### Screening crystals that contain zinc for a chosen shear modulus

We are looking among 11 crystals that contain zinc for one with a shear modulus of 17.2 GPa, give or take 2.0 GPa. Each candidate is calculated separately with PET-MAD-S 1.6+D3(BJ) in UPET. Earlier calculations provide the mean nearest-neighbour distance for every candidate, listed in the following table.

\begin{tabular}{lrr}
\hline
candidate & structure & mean nearest-neighbour distance (Å) \\
\hline
Zr2Zn4SiGeN8 & P1 & 1.8848 \\
MgZnCd2Te4 & I-4 & 2.7001 \\
Zn2TeSe & R3m & 2.4907 \\
ZnCd2Te3 & Cm & 2.7075 \\
ZnHgS2 & P3m1 & 2.3787 \\
ZnCdSiS4 & Imma & 2.3516 \\
Zn3HgS4 & P3m1 & 2.3457 \\
MgZnCd4Te6 & Cm & 2.7469 \\
Zn3HgSe2S2 & Pmm2 & 2.3952 \\
Zn2CdHgSe4 & R3m & 2.5094 \\
ZrZn4SiGeSnN8 & P1 & 1.8853 \\
\hline
\end{tabular}

The choice follows a trend seen for crystals that contain zinc. Earlier results show that a larger mean nearest-neighbour distance mostly comes with a lower shear modulus. We start with ZnCdSiS4: 26.6 GPa. Since that is too high, we choose Zn2TeSe, with a larger mean nearest-neighbour distance of 2.4907 Å, and obtain 26.5 GPa. Too high. We move to a larger mean nearest-neighbour distance and take MgZnCd2Te4, with 2.7001 Å, which gives 15.4 GPa. That is close enough to 17.2 GPa. This crystal is the answer, and the search took three runs.